The question was which of 11 crystals that contain phosphorus would give a band gap of 0.889 eV, with a tolerance of 0.100 eV. Candidates were calculated one after the other with LAK in VASP 6.6.1. Before the search began, we collected the mean nearest-neighbour distance of each candidate from earlier calculations, as shown in the table.

| candidate | mean nearest-neighbour distance (Å) |
|---|---|
| Li5PS4Cl2 (Amm2) | 2.22 |
| Al4SbP3 (Cm) | 2.41 |
| TaPO5 (P4/nmm) | 1.61 |
| In4As3P (R3m) | 2.65 |
| CaMg2BiP (P3m1) | 2.77 |
| In2AsP (P3m1) | 2.62 |
| GaBP2 (R3m) | 2.09 |
| KSnP (P6_3mc) | 2.85 |
| Al4As3P (P-43m) | 2.43 |
| HfZnP2 (R3m) | 2.46 |
| Mo3P2 (P4/mbm) | 2.51 |

Among crystals that contain phosphorus, earlier results indicated that the band gap was mostly smaller where the mean nearest-neighbour distance was larger. The search was guided by this.

We started with Li5PS4Cl2, which gave 3.446 eV. With the result too high, we chose CaMg2BiP, whose mean nearest-neighbour distance of 2.77 Å was larger. Its calculation gave 0.954 eV. This was the crystal we had been looking for, and the search ended there.